### The elastic constant C12 of crystals that contain cadmium: a targeted search

This page records a search among 10 crystals that contain cadmium for an elastic constant C12 of 182 GPa (tolerance 4 GPa). Each candidate was calculated individually with PBEsol as implemented in SIESTA. The table below gives, for each candidate, the volume per atom obtained in earlier calculations.

| candidate | structure | volume per atom (Å³) |
|---|---|---|
| Mg2CdCu | Heusler | 17.645 |
| CdSnF4 | R-3m | 14.609 |
| Cd3Pd | Cu3Au type | 18.123 |
| MgCdSe2 | I-42d | 27.170 |
| MgCd2SeS2 | P3m1 | 25.454 |
| ZnCdSn2O4 | P4/mmm | 13.943 |
| CdCoO2 | P4/mmm | 11.351 |
| CdO | wurtzite | 16.210 |
| Li6ZnCd | R-3m | 16.088 |
| CsCdBr3 | cubic perovskite | 32.285 |

In earlier results for crystals that contain cadmium, crystals with a larger volume per atom have mostly shown a lower elastic constant C12. This observation is used to choose among the candidates. The search begins with CsCdBr3, which gives 19 GPa. To raise the result, a candidate with a smaller volume per atom is needed. CdCoO2, at 11.351 Å³, gives 182 GPa. The result falls within the tolerance, so this crystal is the one that was looked for, and the search ends after two runs.